Question: at what biaxial strain in the (111) plane is the refractive index at 589 nm of Pd3Sn (Cu3Au type) equal to 3.329, within 0.030? Method: PBEsol calculations with Elk. The structures themselves were relaxed with r2SCAN, not with the method used for the values. The choice is limited to -3, -1.5, 0, +1.5 and +3 %, the only settings at which runs can be made.

At 0 %, the first result is 3.210.

That is too low, and one run does not show which way to go, so we try +1.5 %. It gives 3.050.

Draw a straight line through the last two results: it hits the target near -1.1 %. The nearest setting we can use is -1.5 %, and it gives 3.316.

That is close enough to the target of 3.329, and we are done after three runs.